Finding the biaxial strain in the (001) plane at which Zn2AsBr (P2) has a desired strain normal to the plane

Calculations with PET-MAD-S 1.6+D3(BJ) in UPET were used to locate the biaxial strain in the (001) plane at which the strain normal to the plane of Zn2AsBr (P2) came to -0.3 %, within 0.1 %. Only the settings -1.6, -0.8, +0.8 and +1.6 % were available for the calculations.

The first run, at +1.6 %, gave -0.7 %.

Because a crystal that is stretched in a plane usually gets thinner across it and the last result was too low, the search proceeded to +0.8 %. This run gave -0.4 %.

This value fell within the tolerance, so the search was concluded after two runs.